We search for the share of O replaced by S that brings the band gap of Li3AlGa2O6 (C2/m) to 1.6 eV, allowing 0.1 eV, using PBEsol in VASP. The available runs cover 0, 16.7, 50, 83.3 and 100 % and no other settings.

We start at 50 % and obtain 2.4 eV. The first value is too high, and one point gives no direction. The run at 83.3 % returns 1.6 eV. This is within the tolerance, so the search stops here.